The question was which of 9 crystals that contain oxygen would reach a maximum zone-centre phonon frequency without LO shift of 663.3 cm⁻¹, to within 20.0 cm⁻¹. To answer it, the maximum zone-centre phonon frequency without LO shift was calculated for one candidate after another with PET-OMAD-S, using UPET 0.3.1.

The table below lists the mean nearest-neighbour distance of each candidate, taken from earlier calculations.

| candidate | mean nearest-neighbour distance (Å) |
|---|---|
| Sr2ZrO4 (I4/mmm) | 2.155 |
| Si2GeSnO8 (P3) | 1.656 |
| ReW2O9 (P-3m1) | 1.878 |
| CdCuW2O8 (P2) | 1.890 |
| ZrSi2GeO8 (P3) | 1.659 |
| LaAsO4 (I4_1/a) | 1.861 |
| TiAg2WO6 (R3) | 1.958 |
| TiO2 (I4_1/amd) | 1.926 |
| TiWO4 (I-4m2) | 1.955 |

Among crystals that contain oxygen, a larger mean nearest-neighbour distance had mostly come with a lower maximum zone-centre phonon frequency without LO shift in earlier results, so this trend was followed when picking candidates. First, LaAsO4 was calculated, giving a maximum zone-centre phonon frequency without LO shift of 787.9 cm⁻¹. The value was too high. The next candidate therefore had a larger mean nearest-neighbour distance: TiWO4, with 1.955 Å, which gave 652.9 cm⁻¹. This was the crystal that was being looked for, so the search ended.